The goal is to find the biaxial strain in the (110) plane at which the minimum direct gap for Y2ScInN4 (I4/mmm) comes to 2.17 eV, within 0.03 eV. I ran PBE0 calculations in the unnamed code at several settings. The crystal structures were relaxed beforehand with a different method, PBE. Keep in mind that runs are only possible at -2, -1, 0, +1 and +2 %, so the answer has to be one of those settings.

I started at 0 % and got 2.06 eV. That's too low, and from one run there's no telling which way to go, so the second run is at -2 %. It gives 2.26 eV. A straight line through the last two runs hits the target at about -1.1 %. The nearest setting available is -1 %, which gives 2.18 eV. Good enough, as it's inside the tolerance, and the search ends there.